## Screening crystals that contain indium for a given Young's modulus

We searched 12 crystals that contain indium for one with a Young's modulus of 67.6 GPa, to within 8.0 GPa. Candidates were calculated one after the other with r2SCAN+rVV10 in the unnamed code.

From earlier calculations, the mean nearest-neighbour distance of each candidate is known. We list these values here.

| candidate | structure | mean nearest-neighbour distance (Å) |
|---|---|---|
| YAlInN3 | P3m1 | 2.24 |
| InAgSe2 | I-42d | 2.61 |
| GaInSe2 | P6_3mc | 2.55 |
| AlInBiP | R3m | 2.50 |
| In2O3 | Pbcn | 2.14 |
| InNi | CsCl type | 2.69 |
| YGaInN3 | P3m1 | 2.27 |
| InGe2SbS5 | P3m1 | 2.58 |
| ScInO3 | R-3 | 2.07 |
| GaIn3Se3S | P3m1 | 2.57 |
| Sc3InN4 | Pmmm | 2.25 |
| GaInAs2 | Amm2 | 2.50 |

The choice is guided by earlier results for crystals that contain indium: those with a larger mean nearest-neighbour distance mostly have a lower Young's modulus.

1. The first candidate is YGaInN3, whose Young's modulus comes out as 194.7 GPa.
2. Too high a value calls for a larger mean nearest-neighbour distance. The next candidate is GaInSe2, at 2.55 Å, and it gives 43.0 GPa.
3. This is too low, so the next candidate should have a smaller mean nearest-neighbour distance. We chose AlInBiP, with a mean nearest-neighbour distance of 2.50 Å, which gives 70.7 GPa.

This crystal therefore meets the requirement, and no further candidates need to be calculated.